We search 12 crystals of three elements for a density of states near the Fermi level of 0.389 states/eV per atom within 0.020 states/eV per atom, calculating each candidate separately with LDA in CP2K 2026.2. The crystal structures come from an earlier relaxation with rev-vdW-DF2.

The table below lists the mean atomic mass of each candidate, which is already known.

| candidate | mean atomic mass (u) |
|---|---|
| MgCdTe2 (P-6m2) | 97.98 |
| GaCuO2 (R3m) | 41.32 |
| Si4GeC3 (P3m1) | 27.63 |
| CdCuO2 (P4/mmm) | 51.99 |
| Zn2TeSe (C2/m) | 84.33 |
| Hg2TeSe (C2/m) | 151.94 |
| ScBN2 (Cmm2) | 20.95 |
| GeSn4C3 (P3m1) | 72.94 |
| CoAgTe4 (P2/m) | 112.87 |
| MnPSe3 (C2/m) | 64.56 |
| MnNiSe2 (R3m) | 67.89 |
| CrPI (P-6m2) | 69.96 |

In earlier results, crystals of three elements whose mean atomic mass is higher mostly show a density of states near the Fermi level that is higher. The choice of candidates relies on this.

Hg2TeSe comes first and gives a density of states near the Fermi level of 0.456 states/eV per atom.

Since the value is too high, we move to a lower mean atomic mass and calculate CoAgTe4 (112.87 u), which yields 0.585 states/eV per atom.

Contrary to the rule of thumb, CoAgTe4 moves the result away from the target, so the mean atomic mass does not tell the whole story. Since the value is too high, we move to a lower mean atomic mass and calculate CrPI (69.96 u), which yields 0.660 states/eV per atom.

The rule of thumb fails for CrPI, whose result moves away from the target. Other factors besides the mean atomic mass matter. To bring the value down, the next candidate is ScBN2, with a lower mean atomic mass of 20.95 u. It gives 0.237 states/eV per atom.

From a straight line through the last two points, the target lies at a mean atomic mass near 38.56 u. The nearest remaining crystal, GaCuO2 at 41.32 u, returns 0.375 states/eV per atom.

This is the crystal the search looks for, so the search stops.